Here the question is which of 9 crystals of space group P3m1 reaches a Fermi velocity of 2.433 ×10⁵ m/s, within 0.200 ×10⁵ m/s. The candidates are calculated with rVV10 in VASP, one at a time.

The following table shows the mean nearest-neighbour distance of the candidates, as found in earlier calculations.

```
candidate  mean nearest-neighbour distance (Å)
AlBCS                                   1.9944
AlGaSbN                                 2.1354
TaNbN                                   2.2018
TiTeS                                   2.5618
Mn2PCl                                  2.3496
AlBSeC                                  2.0943
TiSeS                                   2.4866
HfTeS                                   2.6871
TaNbSi                                  2.5726
```

The choice is guided by earlier results for crystals of space group P3m1. In these, a larger mean nearest-neighbour distance mostly comes with a lower Fermi velocity.

We begin with TiSeS. Its Fermi velocity comes out as 2.916 ×10⁵ m/s. Too high. TiTeS, with a larger mean nearest-neighbour distance of 2.5618 Å, comes next. It yields 2.528 ×10⁵ m/s. That is close enough to 2.433 ×10⁵ m/s, and the search ends with this crystal.